Pressure as a control on the minimum direct gap of AlBiO3 (R3m)

We ask at which pressure the minimum direct gap of AlBiO3 (R3m) reaches 2.803 eV, within 0.010 eV, and answer with PBEsol calculations in GPAW 26.7.0. Runs are available at 0, 2.5, 5 and 7.5 GPa and at no other setting, so the answer must be one of these.

At 0 GPa, our first run yields 2.898 eV. Our first choice is the setting at one end of the range, and the result is too high. Only one side is left to search. We continue with 5 GPa, which gives 2.768 eV. If we draw a straight line through the last two results, it hits the target near 3.7 GPa. At 2.5 GPa, the nearest setting, we obtain 2.830 eV. We find no setting within the tolerance. The results for 2.5 GPa and 5 GPa enclose the target, 2.803 eV, and 2.5 GPa lies closest at 2.830 eV. Drawing a straight line between the two, we estimate the target at about 3.6 GPa.